Selection from films that contain oxygen by ionisation energy

We search 12 films that contain oxygen for one with an ionisation energy of 6.1 eV to within 0.2 eV, computing each candidate in turn with PBEsol in the unnamed plane-wave code.

Earlier calculations give the mean nearest-neighbour distance of each candidate:

```
candidate        crystal structure    film  mean nearest-neighbour distance (Å)
PaYO4(110)                I4_1/amd   7.5 Å                               2.1762
In2Ag3BiO6(010)               C2/m  15.3 Å                               2.0864
CuScO2(11-20)                 R-3m   6.4 Å                               1.8553
KAg2AsO4(100)                I-42m  14.7 Å                               1.9724
LaOF(0001)                    R-3m  20.1 Å                               2.4362
MgZn3O4(11-20)                 R3m   4.8 Å                               1.8829
MgZn4O5(110)                I4/mmm   8.5 Å                               2.1101
TiZnO3(0001)                   R-3   4.6 Å                               1.8752
SiGeO4(100)                   P2_1   4.3 Å                               1.6498
GeO2(101)                 P4_12_12  12.3 Å                               1.7699
MgSb2O6(100)              P4_2/mnm   9.4 Å                               1.9662
Cs2CuAuO2(010)                C2/m  11.6 Å                               2.1990
```

Prior data on films that contain oxygen link a larger mean nearest-neighbour distance with a lower ionisation energy in most cases. This relation directs the search.

We start with MgZn4O5(110), which gives 5.0 eV. Since the value lies below the target, we choose KAg2AsO4(100), a crystal with a smaller mean nearest-neighbour distance (1.9724 Å). It returns 5.2 eV. To raise the result, the search moves to a smaller mean nearest-neighbour distance with TiZnO3(0001) (1.8752 Å), which gives 6.0 eV. With the target of 6.1 eV met, this crystal is the one sought, found after three runs.